Tuning the band gap of Sr2ZrSnO6 (P4/m) by biaxial strain in the (110) plane

We ask at which biaxial strain in the (110) plane the band gap of Sr2ZrSnO6 (P4/m) reaches 6.12 eV, within 0.02 eV. GLLB-SC calculations in GPAW 26.7.0 answer this. The structures come from an earlier relaxation with PBEsol. Calculations are available only at -1, -0.5, 0, +0.5 and +1 %.

A first run at 0 % yields 6.05 eV.

Too low so far. With one run, the way is unclear. We test +1 %, which gives 5.89 eV.

Drawing a straight line through the last two results points to about -0.44 %. At the nearest setting, -0.5 %, the result is 6.13 eV.

It matches the target of 6.12 eV within the tolerance. No further runs are needed.